We look for a formation energy of -0.89 eV/atom, to within 0.06 eV/atom, among 10 crystals that contain bismuth, calculating the candidates one by one with r2SCAN in the unnamed plane-wave code.

The table below gives the mean nearest-neighbour distance for each candidate, as obtained in earlier calculations.

```
candidate     structure  mean nearest-neighbour distance (Å)
TlBiO3             Pbcm                                 2.11
YSc8Ga2BiN12       C2/m                                 2.22
InBi               Pmmn                                 3.13
HfZnBi           P4/mmm                                 3.05
Ni2SnBi           P-6m2                                 2.58
GaBiTeO2           I4mm                                 2.35
RhBi          NiAs type                                 2.78
SrAgBiSe3        P2_1/m                                 2.86
CaLiBi           P4/nmm                                 3.02
Mg2BiSb3O12        Cmm2                                 2.00
```

For crystals that contain bismuth, earlier results suggest that the formation energy is mostly higher where the mean nearest-neighbour distance is larger. We let this guide the search.

Our first choice is HfZnBi. Its formation energy is 0.05 eV/atom.

To bring the result down, we choose GaBiTeO2, whose mean nearest-neighbour distance is smaller at 2.35 Å. The calculation gives -0.90 eV/atom.

This is the crystal we were looking for, and the search ends here.